To find which of 12 crystals that contain calcium had a volume per atom of 30.9 Å³ (tolerance 0.8 Å³), I calculated the volume per atom candidate by candidate using VASP with PBEsol.

The table below gives the known mean atomic mass of each candidate.

| candidate | structure | mean atomic mass (u) |
|---|---|---|
| CaPd2As2 | I4/mmm | 80.55 |
| CaSe | zinc blende | 59.52 |
| CaMgF4 | R-3m | 23.40 |
| CaGeS3 | cubic perovskite | 41.78 |
| SrCa3 | Cu3Au type | 51.96 |
| Ca3Hg | Cu3Au type | 80.21 |
| Ca3Pb | Cu3Au type | 81.86 |
| Ca2F | R-3m | 33.05 |
| Ca2BBrN2 | R-3m | 33.15 |
| CaMn2P2 | P-3m1 | 42.38 |
| CaSi2 | R-3m | 32.08 |
| CaSiI6 | R-3 | 103.70 |

I relied on a trend seen in earlier results for crystals that contain calcium: a higher mean atomic mass mostly came with a larger volume per atom.

I started with CaMn2P2, which gave 16.1 Å³. That was too low, so I took a crystal with a higher mean atomic mass next: Ca3Pb, with a mean atomic mass of 81.86 u. It gave 31.2 Å³. Since that was close enough to 30.9 Å³, this crystal was the one sought.